## Search over thickness of a hydrogen-capped film with (111) faces for a target minimum direct gap in C (diamond)

This search aimed to find the thickness of a hydrogen-capped film with (111) faces that brings the minimum direct gap of C (diamond) to 3.210 eV, within 0.030 eV. All runs used HSE06 in VASP. All calculations started from structures that had been relaxed with PBEsol. The possible settings were 4.1, 8.2, 12.3 and 16.4 Å, and runs were restricted to these.

Starting at 4.1 Å, we obtained 3.838 eV. After the first run at the end of the range gave too high a value, the only settings left were on one side of it. We ran 8.2 Å next. The result was 3.523 eV.

Still short of the target, though moving the right way. We went on to 12.3 Å, which gave 3.309 eV. The direction was right, but the step fell short. We went further, to 16.4 Å, and got 3.226 eV. This was close enough to 3.210 eV, which ended the search after four runs.